The question addressed is which of 12 crystals that contain zinc has a Young's modulus of 226.3 GPa, within 6.0 GPa. The Young's modulus is calculated one candidate at a time with rigid-ion Morse in LAMMPS. Below, the candidates are listed together with their volume per atom, known from earlier calculations.

| candidate | volume per atom (Å³) |
|---|---|
| Mg3ZnGe2O8 (R-3m) | 10.29 |
| MgZnO2 (Cm) | 11.84 |
| ZrZnO3 (R3c) | 11.54 |
| ZnO (wurtzite) | 11.63 |
| Ca2ZnO3 (P-3m1) | 12.05 |
| MgZnSi2O6 (C2/c) | 11.11 |
| MgZnSi2GeO8 (Cm) | 10.35 |
| ZnNiO2 (Cm) | 11.77 |
| MgZn5O6 (P31m) | 11.70 |
| Mg5Zn2O7 (I4/mmm) | 9.39 |
| Mg4ZnO5 (Immm) | 9.43 |
| ZnSiO3 (R32) | 8.95 |

In choosing candidates, use is made of earlier results for crystals that contain zinc, in which a lower Young's modulus was mostly found where the volume per atom was larger.

1. A first calculation was made for Mg4ZnO5, giving 257.8 GPa.
2. Since the result was too high, MgZnSi2GeO8 was chosen next for its larger volume per atom of 10.35 Å³. A value of 210.2 GPa was obtained.
3. The linear estimate based on the last two results is a volume per atom of about 10.04 Å³. Since Mg3ZnGe2O8, with 10.29 Å³, comes nearest among the remaining candidates, it was chosen, and 222.3 GPa was found.

This crystal is therefore taken to be the one sought, and the search is concluded after three runs.